Which pressure gives K4NaCl5 (I4/m) an electronic permittivity of 2.42 within 0.01? Runs with PBE in Quantum ESPRESSO answer this. Runs are possible only at 0, 2, 4 and 8 GPa.

First run at 0 GPa gives 2.33.
Since the first run, at an extreme setting, fell short, the remaining candidates all lie on one side. 2 GPa gives 2.42.
The search is complete after two runs, as this result lies within tolerance.